Among 11 crystals of space group P6_3/mmc, which one has a maximum atomic spin moment of 3.2 μB, within 0.2 μB? PBE+U calculations in VASP are run for one candidate at a time. Earlier calculations give the volume per atom of each candidate:

| candidate | volume per atom (Å³) |
|---|---|
| Ga2Co4O7 | 11.64 |
| Mn2GaBiO5 | 14.19 |
| Gd2NiAs2 | 21.52 |
| GdZn9Ag2 | 16.59 |
| InFeCo4O7 | 12.33 |
| VZn4InO7 | 12.53 |
| CrInCo2O5 | 12.58 |
| GaInNi2O5 | 11.92 |
| Cs3Fe2CoF9 | 16.76 |
| Eu2SnBi3 | 34.47 |
| Eu2Fe3Os | 18.11 |

Earlier results for crystals of space group P6_3/mmc show that a larger volume per atom mostly goes with a larger maximum atomic spin moment. This guides the choice.

The first candidate is Gd2NiAs2. Its maximum atomic spin moment is 6.9 μB. Above the target. A smaller volume per atom is needed, so Ga2Co4O7 comes next, with 11.64 Å³. Its result is 2.7 μB. Linear estimate: a volume per atom of about 12.82 Å³. Nearest remaining candidate: CrInCo2O5, with 12.58 Å³. Result: 3.1 μB. This crystal meets the target. Done.